Problem: find the pressure for which the lattice parameter c of TaPtSnS6 (P3m1) equals 16.5485 Å within a tolerance of 0.0400 Å. Calculations use rev-vdW-DF2 in VASP 6.6.1. Consider only 0, 1, 2 and 3 GPa, since runs at any other setting are not possible here.

At 2 GPa, the calculation yields 16.2918 Å. The current result is too low. It is known that pressure usually shortens the lattice parameters. The search therefore moves to 0 GPa, which gives 16.9395 Å. Drawing a straight line through the last two results puts the target near 1.2 GPa. The closest setting available is 1 GPa. It gives 16.5673 Å. The result is within the tolerance of the target value, so no further run is needed. The search took three runs.

The complete sequence of runs is summarized below.

| pressure (GPa) | c (Å) |
|---|---|
| 2 | 16.2918 |
| 0 | 16.9395 |
| 1 | 16.5673 |